Exercise: which of 13 crystals of space group R3m that contain antimony has a volume per atom of 33.4 Å³, within 0.4 Å³? The volume per atom is calculated with LDA in CP2K, one candidate at a time.

Each candidate comes with a known mean atomic mass, shown in the table.

\begin{tabular}{lr}
\hline
candidate & mean atomic mass (u) \\
\hline
InSbTeSe2 & 104 \\
Sb2TeSe2 & 106 \\
Al7Sb3As4 & 61 \\
Sc4SbAs3Te4Se8 & 83 \\
Al4Sb3As & 69 \\
CdSnSb2 & 119 \\
Sb2Te2S & 106 \\
SnSb2P2I2 & 97 \\
GaSbTe2Se & 105 \\
Al8SbP7 & 35 \\
BiSb7 & 133 \\
Ga2SbP & 73 \\
SiSnSb2 & 98 \\
\hline
\end{tabular}

For crystals of space group R3m that contain antimony, earlier results link the two properties: a higher mean atomic mass mostly comes with a larger volume per atom. This tells us which candidate to try.

1. Start with Al4Sb3As. Its volume per atom is 26.8 Å³.
2. This is too low. So we pick a crystal with a higher mean atomic mass: CdSnSb2, with 119 u. It gives 33.4 Å³.

So this is the crystal we wanted. The search took two runs.